# Search over share of Cd replaced by Hg for a target lattice parameter a of Zn2Cd3Te5 (Imm2)

Which share of Cd replaced by Hg gives Zn2Cd3Te5 (Imm2) a lattice parameter a of 4.5456 Å, to within 0.0010 Å? This is determined by calculations with PBE in VASP. The available settings are 0, 33.3, 66.7 and 100 %, and runs at any other setting are not possible.

A first calculation at 66.7 % yields 4.5598 Å. Since one run cannot show the direction, and the value is above the target, the next run is at 100 %. It yields 4.5655 Å. That moved away from the target. The next run is on the other side, at 33.3 %, and gives 4.5530 Å. Moving further the same way, to 0 %, gives 4.5456 Å. This is within the tolerance, and the search ends after four runs.

All runs described above are listed below in the order in which they were made.

| share replaced (%) | a (Å) |
|---|---|
| 66.7 | 4.5598 |
| 100 | 4.5655 |
| 33.3 | 4.5530 |
| 0 | 4.5456 |